## Finding a crystal with a given band gap among crystals that contain lanthanum

The aim is to identify, among 10 crystals that contain lanthanum, one with a band gap of 1.9 eV (within 0.1 eV), calculating candidates one after another with LDA in CP2K. Structural relaxation had been carried out separately with HSE06, prior to the calculations reported here. The mean atomic mass is already known for every candidate and is listed below.

| candidate | structure | mean atomic mass (u) |
|---|---|---|
| La2ScGaO6 | C2/m | 48.85 |
| LaBiO4 | C2/c | 68.65 |
| LaAgO2 | R-3m | 69.69 |
| La2ScInO6 | R-3 | 53.36 |
| La2GaAg3O6 | C2/m | 63.93 |
| La2SeNF | C2/m | 77.96 |
| La2ScInO6 | C2/m | 53.36 |
| La2ScAlO6 | C2/m | 44.58 |
| LaGa2Ag3O6 | C2/m | 58.16 |
| La2AlInO6 | R-3 | 51.56 |

For crystals that contain lanthanum, earlier results indicate that the band gap is mostly smaller where the mean atomic mass is higher. This relation was used to choose candidates. To begin, La2ScGaO6 is taken, giving a band gap of 3.9 eV. The value lies above the target. The search therefore moves to La2GaAg3O6, whose mean atomic mass of 63.93 u is higher, and obtains 1.9 eV. Hence this crystal is the one being looked for, and no further candidates need to be examined.